**Screening crystals that contain oxygen by maximum zone-centre phonon frequency without LO shift**

Goal of this workflow: among 13 crystals that contain oxygen, find one whose maximum zone-centre phonon frequency without LO shift is within 10.00 cm⁻¹ of 347.30 cm⁻¹. The candidates are calculated one at a time in SevenNet 0.13.0 at the SevenNet-0 level. Each candidate's mean nearest-neighbour distance is known from previous calculations and is listed below.

```
candidate,mean nearest-neighbour distance (Å)
TiV2WO8 (Pm),1.9201
KLiTa2O6 (C2),2.0577
Y3NbO7 (Cmmm),2.1186
Ca2VFeO6 (P4/mmm),2.0399
TiO2 (P4_2/mnm),1.9633
ZrTiGeO6 (P3m1),2.0501
TiSnSO2 (P4/mmm),2.2224
PbZrO3 (P4mm),2.1564
SrCaV2O6 (P4/mmm),2.0835
Ti2GeO6 (C222),1.7829
K3NaW2O6 (P-3),2.1235
YAlO3 (Imma),1.9780
ZnCdO2 (P3m1),2.0520
```

In earlier results for crystals that contain oxygen, the maximum zone-centre phonon frequency without LO shift was mostly lower where the mean nearest-neighbour distance was larger. We use that to pick the next candidate. The first candidate is SrCaV2O6, and its maximum zone-centre phonon frequency without LO shift comes out at 562.83 cm⁻¹. Too high, so we pick a candidate with a larger mean nearest-neighbour distance. TiSnSO2 has 2.2224 Å and gives 351.14 cm⁻¹. This is the crystal we were looking for, and the search ends here.